The goal is to find, among 11 crystals that contain nitrogen, a crystal with an effective electron mass of 0.133 mₑ. A deviation of 0.020 mₑ is accepted. The effective electron mass of each candidate is computed separately with PBEsol in SIESTA 5.4.2. Structural relaxation was done separately, using PBE.

The candidates and their minimum direct gaps, known from earlier calculations, are shown in the table below.

| candidate | minimum direct gap (eV) |
|---|---|
| Hf2GeN4 (Pm) | 1.250 |
| SiGeN2O (Cm) | 3.401 |
| Hf5GeN8 (I-4) | 1.879 |
| Mg2SiSnN4 (C2) | 2.250 |
| Hf3Ge3N8 (P-6) | 1.277 |
| SiGeN2O (P2_1) | 3.637 |
| YAl3N4 (C2/m) | 2.141 |
| YAlInN3 (Imm2) | 1.135 |
| Al5InN6 (R3) | 2.899 |
| Ge3Sn3N8 (P-6) | 0.500 |
| Al3In2As3N8 (Pm) | 0.703 |

Earlier results for crystals that contain nitrogen show that those with a larger minimum direct gap mostly have a larger effective electron mass. This trend guides the choice of candidates.

1. The search begins with SiGeN2O (Cm), which gives an effective electron mass of 0.546 mₑ.
2. The result exceeds the target. So we choose Al3In2As3N8, whose minimum direct gap is smaller at 0.703 eV. Its result is 0.426 mₑ.
3. The target is lower than this result. A candidate with a smaller minimum direct gap is therefore chosen. Ge3Sn3N8, at 0.500 eV, gives 0.143 mₑ.

This is the crystal that was looked for. No further candidates need to be checked.